## Selection among crystals that contain lithium by mean nearest-neighbour distance

One of 10 crystals that contain lithium is to be identified whose mean nearest-neighbour distance comes to 3.01 Å, within 0.04 Å. The candidates are calculated in turn with r2SCAN in VASP.

The mean atomic mass of each candidate is already known and is listed in the following table.

| candidate | structure | mean atomic mass (u) |
|---|---|---|
| LiAu | NiAs type | 102.0 |
| LiIn2Ag | P4/mmm | 86.1 |
| LiN3 | R-3m | 12.2 |
| Li2LaAlO4 | C2/m | 30.5 |
| LiScO2 | I4_1/amd | 21.0 |
| Li3MgTl4 | P-4m2 | 107.8 |
| LiAgGeS3 | P2_1 | 47.3 |
| Na2LiF6 | P321 | 18.5 |
| LiAlCu2 | Heusler | 40.3 |
| Li4MgP2 | R-3m | 16.3 |

Within crystals that contain lithium, those with a higher mean atomic mass have in earlier results mostly shown a larger mean nearest-neighbour distance. The next candidate is chosen with this in mind. The first calculation, for Na2LiF6, yields a mean nearest-neighbour distance of 2.09 Å. This is too low, so a crystal with a higher mean atomic mass is taken next: LiIn2Ag, with a mean atomic mass of 86.1 u. It gives 3.03 Å. The result for LiIn2Ag, 3.03 Å, meets the target of 3.01 Å. The search ends after two runs.